# Searching crystals of four elements for a target effective hole mass

We searched 12 crystals of four elements for an effective hole mass of 1.006 mₑ within 0.040 mₑ, calculating one candidate at a time with PBE in the unnamed code.

The table lists the band gap of each candidate, taken from earlier calculations.

```
candidate	band gap (eV)
GaAuGeSe4 (I-4)	0.560
LuAgSeS (I4_1md)	0.750
ZnCdSeS (Pmm2)	0.888
Cu2Ag2SO (Cmm2)	0.618
ZnGeAsP (I2_12_12_1)	0.554
ZnCdSn2O6 (R3)	1.125
Ca2ZnCdO4 (Cm)	1.592
RbK2Mn2F7 (I4/mmm)	1.568
YSc2GaN4 (I4/mmm)	0.556
TaNbAg2O6 (P4/m)	1.364
HfSnPb2O6 (P4mm)	2.457
AlGa2In3P6 (Cm)	0.844
```

Earlier results for crystals of four elements show that those with a larger band gap mostly have a larger effective hole mass, which guides the choice.

The search begins with Cu2Ag2SO, at 0.383 mₑ. Below the target, hence TaNbAg2O6 next, whose band gap of 1.364 eV is larger. Result: 0.815 mₑ. A straight line through the last two results puts the target at a band gap of about 1.694 eV. Closest among those left is Ca2ZnCdO4 (1.592 eV), which gives 1.020 mₑ. That is within tolerance. This crystal is the one looked for, and the search ends.